Goal for Ag (R-3m): find the strain along [1-100] under uniaxial stress at which its Fermi velocity reaches 13.186 ×10⁵ m/s, within 0.005 ×10⁵ m/s. We calculate this with PBEsol in VASP. The available settings are limited to -3, -1.5, 0, +1.5 and +3 %, and the answer must be sought among these.

The first run, at 0 %, gives 13.202 ×10⁵ m/s. Above target. A second run at +3 % should show the direction. It gives 13.141 ×10⁵ m/s.

The target lies between the results at 0 % and +3 %, so next we tried +1.5 %, in between. It gives 13.186 ×10⁵ m/s. Close enough to 13.186 ×10⁵ m/s, so we're done.